Among 11 crystals of space group P4/mmm that contain germanium, we seek one with a formation energy of -0.44 eV/atom within 0.08 eV/atom. The calculations use PBE as implemented in the unnamed code, one candidate at a time. The following table lists the volume per atom of every candidate from earlier calculations.

| candidate | volume per atom (Å³) |
|---|---|
| Ru2SiGe | 13.339 |
| Pt8SiGe3 | 16.756 |
| Ge2TeS | 23.973 |
| Si2GeSn | 20.479 |
| VAl2Ge | 15.109 |
| FeNi4Ir2Ge | 12.413 |
| TaInGe2O6 | 13.544 |
| Nb3GeO8 | 10.683 |
| SrLaPd4Ge4 | 20.120 |
| WSiGe | 14.541 |
| HfTiGe2O6 | 12.855 |

Previous results on crystals of space group P4/mmm that contain germanium indicate that the formation energy is mostly higher where the volume per atom is larger. The search relies on this trend.

1. The first candidate is HfTiGe2O6. Its formation energy comes out as -2.02 eV/atom.
2. Since the value is below the target, we try Si2GeSn, with a larger volume per atom of 20.479 Å³. This gives 0.40 eV/atom.
3. Fitting a straight line to the last two results gives a volume per atom of about 17.833 Å³. Of the candidates left, Pt8SiGe3 lies closest with 16.756 Å³. The calculation returns -0.47 eV/atom.

With this result inside the tolerance, the search identifies this crystal and stops.